Below, 9 crystals that contain gallium are examined one at a time until one has a band gap within 0.1 eV of 3.1 eV. Each band gap is calculated with RPBE+D3 in GPAW 26.7.0. The structures used here are not relaxed with the same method. They were relaxed earlier with PBE.

For all candidates the mean atomic mass is already known. It is listed here.

```
candidate,structure,mean atomic mass (u)
GaInN2,R3m,53
Al3Ga3Bi2As4,Cm,84
LaGaO3,cubic perovskite,51
Al2GaInO6,R3,33
AlGa2P3,P6_3mc,43
GaBiO4,P3_121,57
GaInSb2,R3m,107
Ga2SbAsN2,I-4m2,61
Al2GaSb3,P3m1,81
```

The choice is guided by what earlier results show for crystals that contain gallium: where the mean atomic mass is higher, the band gap is mostly smaller.

The first candidate is GaInSb2, whose band gap comes out at 0.0 eV.

Since the value falls short of the target, GaInN2 was taken next because of its lower mean atomic mass of 53 u. The result is 0.2 eV.

Too low. Moving to a lower mean atomic mass, the search takes Al2GaInO6, at 33 u, which returns 3.1 eV.

That matches the target of 3.1 eV, so this crystal is the one sought.